# Search over strain along [11-20] under uniaxial stress for a prescribed volume per atom of TaWS4 (P-6m2)

This section describes a search for the strain along [11-20] under uniaxial stress that brings the volume per atom of TaWS4 (P-6m2) to 18.264 Å³, within 0.010 Å³. All runs use PBE+D3(BJ) in GPAW. Calculations are available only at the following settings: -0.8, 0, +0.8 and +1.6 %.

At 0 %, the starting point, the calculation returns 18.081 Å³.

The present value is too low. As stretching a crystal usually gives it more volume, the appropriate next setting is +0.8 %. The calculation at this setting gives 18.176 Å³.

A straight line through the last two runs reaches the target at about +1.54 %. The nearest available setting is +1.6 %, which gives 18.267 Å³.

This is sufficiently close to 18.264 Å³, and the search concludes at this point.

A complete record of the runs described above, in the order of execution, is given below.

| strain (%) | volume per atom (Å³) |
|---|---|
| 0 | 18.081 |
| 0.8 | 18.176 |
| 1.6 | 18.267 |